Which of 11 point defects in crystals that contain sulfur has a maximum gap near the Fermi level of 0.59 eV, within 0.03 eV? We calculate the maximum gap near the Fermi level for one candidate at a time, using r2SCAN+D3(BJ) in GPAW 26.7.0.

We start from values found in earlier calculations. The following table gives the change in volume per atom for each candidate.

| candidate | crystal structure | defect | change in volume (%) |
|---|---|---|---|
| Mo4Se7S | R3m | I-doped, cell of 24 atoms | 2.408 |
| MoS2 | R3m | Ta-doped, cell of 36 atoms | -0.122 |
| Sn2SeS3 | P3m1 | P-doped, cell of 24 atoms | -0.659 |
| WS2 | P6_3/mmc | 12.5% Al | 0.953 |
| Sn2Se3S | Pc | 25% Sb | 1.072 |
| ZrTiSeS3 | P3m1 | I-doped, cell of 24 atoms | 2.415 |
| W2SeS3 | Pmm2 | Re-doped, cell of 24 atoms | -0.095 |
| Ga4Se3S | Pm | As-doped, cell of 32 atoms | -1.007 |
| HfSnS4 | P-3m1 | Ti-doped, cell of 24 atoms | -1.790 |
| WMoS4 | P-6m2 | 25% Cl | 1.629 |
| GaIn3Se2S2 | P3m1 | 16.7% Ge | -0.973 |

Earlier results for point defects in crystals that contain sulfur show that those with a larger change in volume per atom mostly have a smaller maximum gap near the Fermi level. We use this to guide the choice.

The search opens with I-doped ZrTiSeS3, whose maximum gap near the Fermi level turns out to be 0.44 eV.

The result falls short of the target. So we look for a smaller change in volume per atom and take WMoS4 with 25% Cl, with 1.629 %. Its result is 0.24 eV.

This is a setback. WMoS4 with 25% Cl lands further from the target, contrary to the rule of thumb, which shows that the change in volume per atom is not the only factor. We keep searching. We are below the target, so the next crystal should have a smaller change in volume per atom. Re-doped W2SeS3 fits, with -0.095 %, and gives 0.57 eV.

That is close enough to 0.59 eV, and the search ends with this crystal.